We look for the biaxial strain in the (010) plane that brings the mean nearest-neighbour distance of NbMo3C2N2 (Pm) to 2.1371 Å, within 0.0010 Å, calculating each setting with LDA in VASP. The settings available for the runs are -2.4, -1.6, -0.8 and 0 %, and no others.

Run one is at -0.8 %. It gives 2.1544 Å.

Our value is too high, and stretching a crystal usually moves its atoms apart. The search therefore moves to -1.6 %, where we get 2.1454 Å.

From the last two runs, a linear estimate points to -2.34 %. Rounding to the nearest available setting, we run at -2.4 % and obtain 2.1370 Å.

The result matches the target within the tolerance, so we stop here.